Calculations with PBEsol in Quantum ESPRESSO determine the strain along [110] under uniaxial stress at which the volume per atom of RbF (rock salt) comes to 21.866 Å³, within 0.020 Å³. Runs are available only at -2, -1, 0, +1 and +2 %.

Starting at +2 % gives a value of 22.208 Å³. It is known that stretching a crystal usually gives it more volume. The value so far being too high, +1 % was chosen next and gave 22.108 Å³. By a straight line through the two latest values, the target lies at about -1.4 %. At -1 %, the nearest setting, the result is 21.947 Å³. A linear estimate from the last two results puts the target near -2.0 %. The closest setting is -2 %, which gives 21.878 Å³. This lies within the tolerance of the target, so the search ends.

The following table gives every run described above, in order of execution.

| strain (%) | volume per atom (Å³) |
|---|---|
| 2 | 22.208 |
| 1 | 22.108 |
| -1 | 21.947 |
| -2 | 21.878 |